For ZnS (P6_3mc), the aim is to locate the biaxial strain in the (10-10) plane at which the volume per atom equals 19.699 Å³ within 0.050 Å³. The runs below were done with HSE06 in VASP. Calculations for this entry are available only at -2, -1, 0, +1 and +2 %.

The opening run is made at 0 % and comes out at 19.923 Å³. Given that stretching a crystal usually gives it more volume, a result that is too high calls for a move toward -1 %. The run there gives 19.686 Å³. With this the result falls inside the tolerance, so no further runs are needed. If one interpolates between the runs, the point where the value is exactly 19.699 Å³ lies near -0.95 %.